Matching a prescribed volume per atom within a set of crystals that contain manganese

Among 9 crystals that contain manganese, we search for one with a volume per atom of 11.60 Å³ within 0.02 Å³. Candidates are computed one by one using MEAM in LAMMPS 22 Jul 2025.

Known values of mean atomic mass for all candidates are given in the following table.

```
candidate,structure,mean atomic mass (u)
Mn3Fe9Co4,Pmmm,56.45
MnFeNi2,Pmmm,57.04
MnFeCoNi5,P4/mmm,57.90
MnFe2Co2Ni7,Pmmm,57.95
MnFe2Ni9,Cmmm,57.91
Mn2Fe4CoNi,Pmmm,56.36
MnFe2Co9,P4/mmm,58.09
Mn2FeCo5,I4/mmm,57.55
MnCo2Ni,Pmm2,57.87
```

Within crystals that contain manganese, previous results link a higher mean atomic mass mostly to a smaller volume per atom. The next candidate is chosen with this in mind.

1. The first candidate, MnFe2Ni9, gives a volume per atom of 11.26 Å³.
2. Since the value is too low, Mn3Fe9Co4 is tried next, having a lower mean atomic mass of 56.45 u. It yields 11.73 Å³.
3. From a straight line through the two latest points, the target lies near a mean atomic mass of 56.85 u. We calculate MnFeNi2, at 57.04 u, and obtain 11.60 Å³.

This crystal is the one sought, and the search ends after three runs.